On the choice of pressure for a specified volume per atom in ScGaN2 (P3m1)

Calculations with PET-MAD-S 1.6, carried out in UPET, are used to find the pressure at which ScGaN2 (P3m1) has a volume per atom of 12.62 Å³, to within 0.02 Å³. At settings other than 0, 1.5, 3 and 6 GPa, no runs could be done.

Starting at 0 GPa, one obtains 12.87 Å³. It is known that pressure lowers the volume per atom. With the current value too high, the search therefore moves to 1.5 GPa, where the result is 12.75 Å³. A straight line through the last two runs reaches the target at about 3.1 GPa. The nearest available setting is 3 GPa, which gives 12.63 Å³. Since this value satisfies the tolerance, the search terminates after three runs.